We want to find, among 11 yttrium-doped crystals that contain oxygen, one with a change in volume per atom of 2.8 %, give or take 0.1 %. I calculate the change in volume per atom with PBE in VASP for one candidate after the other.

The table below lists the distance to the site's neighbours for each candidate, taken from earlier calculations.

| candidate | crystal structure | defect | mean distance to neighbours (Å) |
|---|---|---|---|
| BaSr2P2O8 | R-3m | Y-doped, cell of 26 atoms | 2.769 |
| SrTiO3 | cubic perovskite | Y-doped, cell of 40 atoms | 2.701 |
| Zr2HfTiO8 | I-42m | Y-doped, cell of 24 atoms | 2.255 |
| HfSnO4 | Cmmm | Y-doped, cell of 24 atoms | 2.235 |
| Li6Hf2O7 | C2/c | Y-doped, cell of 30 atoms | 2.246 |
| MgZn2O3 | P3m1 | Y-doped, +0.75% biaxial strain in the (0001) plane, cell of 24 atoms | 2.132 |
| Al2SiO5 | Pnma | Y-doped, cell of 32 atoms | 2.196 |
| ZrNbO4 | P-4m2 | Y-doped, cell of 24 atoms | 2.244 |
| BaSrNb2O6 | Fm-3m | Y-doped, cell of 40 atoms | 2.852 |
| HfZn2O4 | spinel | Y-doped, cell of 28 atoms | 2.136 |
| HfSiO4 | Cmmm | Y-doped, cell of 24 atoms | 2.199 |

The choice was guided by earlier results for yttrium-doped crystals that contain oxygen, where those with a larger distance to the site's neighbours mostly had a smaller change in volume per atom.

I started with Y-doped Zr2HfTiO8, which gave 2.2 %. The value is too low, so the next choice was Y-doped Al2SiO5, whose distance to the site's neighbours is smaller at 2.196 Å. It came out at 6.5 %. From the two latest results, a straight line suggests a distance to the site's neighbours of roughly 2.247 Å. Among the remaining candidates, Y-doped Li6Hf2O7 is closest with 2.246 Å. Its result was 2.8 %. That matches the target of 2.8 % within the tolerance, so this is the crystal I was looking for. It took three runs to find it.